Matching a wanted minimum direct gap within crystals that contain gallium

The task: find, among 10 crystals that contain gallium, a crystal whose minimum direct gap is 2.5 eV within 0.1 eV. We run PBE+D3(BJ) in VASP 6.6.1, one candidate at a time. Here is the mean nearest-neighbour distance of each candidate, as found in earlier calculations.

```json
[
  {"candidate": "NbGaO4", "structure": "P2/m", "mean nearest-neighbour distance (Å)": 1.9921},
  {"candidate": "Ga4Se3S", "structure": "P-6m2", "mean nearest-neighbour distance (Å)": 2.4349},
  {"candidate": "Sr3Ga2Cl2O5", "structure": "I4/mmm", "mean nearest-neighbour distance (Å)": 2.2841},
  {"candidate": "AlGaO3", "structure": "R3c", "mean nearest-neighbour distance (Å)": 1.8884},
  {"candidate": "GaAlP2", "structure": "P-4m2", "mean nearest-neighbour distance (Å)": 2.3577},
  {"candidate": "GaIn3Se4", "structure": "P2_1/m", "mean nearest-neighbour distance (Å)": 2.5876},
  {"candidate": "Mg3Ga2Cl2O5", "structure": "I4/mmm", "mean nearest-neighbour distance (Å)": 2.1403},
  {"candidate": "Cs2NaGaF6", "structure": "Fm-3m", "mean nearest-neighbour distance (Å)": 2.2276},
  {"candidate": "GaAlN2", "structure": "Pmn2_1", "mean nearest-neighbour distance (Å)": 1.9022},
  {"candidate": "Ca3Ga2Cl2O5", "structure": "I4/mmm", "mean nearest-neighbour distance (Å)": 2.2211}
]
```

For crystals that contain gallium, earlier results point to a pattern: when the mean nearest-neighbour distance is larger, the minimum direct gap is mostly smaller. We choose candidates with that in mind. For GaIn3Se4, the first candidate, the minimum direct gap is 0.4 eV. Too low. We move to a smaller mean nearest-neighbour distance and take Sr3Ga2Cl2O5, with 2.2841 Å, which gives 2.5 eV. That matches the target 2.5 eV within the tolerance, so this is the crystal we wanted.